The electron affinity of 11 films that contain gallium is calculated one candidate at a time, with r2SCAN in VASP, until one comes within 0.04 eV of 4.39 eV. Structural relaxation preceded these calculations and was performed with PBEsol. The table below lists the band gap of each candidate as obtained in earlier calculations.

\begin{tabular}{lrrr}
\hline
candidate & crystal structure & film & band gap (eV) \\
\hline
AlGaPN(11-20) & P3m1 & 8.7 Å & 1.136 \\
Ga4InSbAs4(11-20) & R3m & 8.3 Å & 1.137 \\
Al4GaAs5(100) & I-4 & 9.0 Å & 0.696 \\
Al2GaSb3(010) & Imm2 & 19.6 Å & 0.872 \\
GaInBiAs(11-20) & R3m & 6.6 Å & 0.260 \\
Sc3Ga2N5(100) & C2/m & 9.0 Å & 1.153 \\
GaSbP6(11-20) & R3m & 7.3 Å & 0.661 \\
GaIn3N4(10-10) & – & 12 Å, Ga at the surface & 0.528 \\
GaIn4Sb3As2(11-20) & R3m & 4.4 Å & 1.449 \\
GaInN2(11-20) & – & 7 Å, Ga at the surface & 1.210 \\
GaAs(110) & zinc blende & 6.0 Å & 0.442 \\
\hline
\end{tabular}

For films that contain gallium, a larger band gap has in earlier results usually been accompanied by a smaller electron affinity. The next candidate was selected accordingly.

The search begins with Al2GaSb3(010), which gives 4.04 eV. Since the result is too low, GaSbP6(11-20) is chosen next for its smaller band gap of 0.661 eV. Its calculated value is 4.54 eV. A linear estimate from the last two results places the target near a band gap of 0.724 eV. The closest remaining candidate is Al4GaAs5(100) (0.696 eV), which gives 4.38 eV. As the result lies within the tolerance, the search ended with this crystal.